The task is to find the share of Ga replaced by In that puts the mean nearest-neighbour distance of AlGa5Se6 (single layer) at 2.50 Å, with a tolerance of 0.01 Å. We calculate with PET-OMat-S+D3(BJ), using UPET. The available settings are 0, 20, 60, 80 and 100 %. There are no runs at any other setting.

Starting point: 80 %, which gives 2.52 Å.

Too high, and one run alone gives no direction. At 60 % the result is 2.50 Å. Inside the tolerance. The search finishes after two runs.